At what share of Sb replaced by As does the lattice parameter a of LaSb (rock salt) come to 6.081 Å, within a tolerance of 0.020 Å? Calculations with LDA in Quantum ESPRESSO are used to find out. For this question the available runs cover 0, 25, 50, 75 and 100 % only.

The search begins at 0 %, where the result is 6.400 Å. Too high at the extreme setting, so the next run moves inward. At 50 % the result is 6.243 Å.

Since the target has not yet been reached, the search continues in the same direction to 100 %, where the result is 6.067 Å. With this the result falls inside the tolerance, so no further runs are needed.